## Adjusting biaxial strain in its plane to reach a target maximum zone-centre phonon frequency without LO shift in SnSe2 (single layer)

Target for this search: a maximum zone-centre phonon frequency without LO shift of 247.8 cm⁻¹ for SnSe2 (single layer), within 0.5 cm⁻¹, set by choosing the biaxial strain in its plane. The runs are done with PBE in VASP. The available settings are 0, +0.5, +1 and +2 %, and runs at settings in between are not possible.

Starting at 0 %, the calculation gives 250.0 cm⁻¹. Starting from an end setting gave a result that is too high. The search therefore proceeds in the one direction left open, to +1 %, where the result is 245.1 cm⁻¹.

The linear estimate through the last two points is about +0.45 %. At +0.5 %, the nearest setting available, the result is 247.6 cm⁻¹. The search is complete after three runs, since the value meets the tolerance.